Using SevenNet 0.13.0 with SevenNet-l3i5, we go through 16 crystals of space group I4/mmm, one at a time, to find a mean nearest-neighbour distance of 2.5516 Å within 0.0300 Å. We already have the mean atomic mass for all candidates, as listed below.

| candidate | mean atomic mass (u) |
|---|---|
| BaPd2As2 | 100.0 |
| Sr4P2O | 61.2 |
| Y2ScGaN4 | 43.6 |
| YSc2InN4 | 43.7 |
| Ca5Se4O | 53.2 |
| Co4Cu3Ag | 66.8 |
| TaAl3 | 65.5 |
| YSc2In2N5 | 47.8 |
| LaRh2B2C | 63.1 |
| HfCr2CN2 | 53.8 |
| YFe2Si2 | 51.4 |
| Al4CoNi2Pt | 59.9 |
| Ba3Zr2Te7 | 124.0 |
| CaFe2As2 | 60.3 |
| AlRu7 | 91.8 |
| MnAu2 | 149.6 |

For crystals of space group I4/mmm, earlier results suggest a simple guide: a higher mean atomic mass usually comes with a larger mean nearest-neighbour distance. We start with LaRh2B2C, whose mean nearest-neighbour distance comes out as 1.9569 Å. With the result below the target, the next choice is Ba3Zr2Te7, which has a higher mean atomic mass of 124.0 u. Its result is 3.0102 Å. A linear estimate from the last two results points to a mean atomic mass near 97.5 u. Among those left, BaPd2As2 is closest with 100.0 u, and its result is 2.7752 Å. The last two results, joined by a straight line, call for a mean atomic mass of about 77.2 u. We take Co4Cu3Ag, the nearest remaining match at 66.8 u, and get 2.5482 Å. That lies close enough to 2.5516 Å, so this is the crystal the search was meant to find.